Search for the strain along [110] under uniaxial stress at which AlSb (zinc blende) reaches a given density

For AlSb (zinc blende), the strain along [110] under uniaxial stress is varied until the density comes to 4.149 g/cm³ within 0.006 g/cm³. Runs use VASP 6.6.1 with PBE. The available settings are -3, -1.5, 0, +1.5 and +3 %. Runs at other settings are not possible.

The search starts at 0 % with a result of 4.082 g/cm³.

The value is too low, and stretching a crystal usually lowers its density. The next setting is therefore -3 %, with a result of 4.148 g/cm³. This meets the target 4.149 g/cm³ within the tolerance. The search ends here, after two runs.